For Pt4Te3Se4S (P3m1), the biaxial strain in the (0001) plane is sought at which the density equals 10.03 g/cm³ to within 0.01 g/cm³. The density is calculated with PBE+D3(BJ) using VASP 6.6.1. Only the settings -1.5, -0.75, 0, +0.75 and +1.5 % were available for the calculations.

At −0.75 %, the result was 10.06 g/cm³. Since the value so far is too high and stretching a crystal usually lowers its density, the search continued with 0 %. This run gave 10.01 g/cm³. The target of 10.03 g/cm³ is bracketed by the results for −0.75 % and 0 %, which are neighbours among the available settings. Both miss the tolerance, so no setting is accepted. The result for 0 % is the closest, at 10.01 g/cm³. By linear interpolation the target would be reached at about −0.30 %.